**Nb2WC3 (P-3m1): tuning the lattice parameter c through the pressure**

We seek the pressure at which Nb2WC3 (P-3m1) has a lattice parameter c of 7.694 Å. A deviation of 0.004 Å is accepted. The lattice parameter c is calculated with PBE, using VASP. Runs are possible at 0, 2.5, 5, 7.5 and 10 GPa, and at no other setting.

The search starts at 7.5 GPa, which gives 7.638 Å. So far the result is too low. It is known that pressure usually shortens the lattice parameters. The search therefore moves to 2.5 GPa. The value there is 7.676 Å. The last two runs define a straight line. It meets the target at roughly 0.1 GPa. The closest setting available is 0 GPa, with a result of 7.695 Å. This lies within the tolerance of the target, so the search ends.

For reference, the runs are listed below in the order in which they were made.

```json
[
  {"pressure (GPa)": 7.5, "c (Å)": 7.638},
  {"pressure (GPa)": 2.5, "c (Å)": 7.676},
  {"pressure (GPa)": 0, "c (Å)": 7.695}
]
```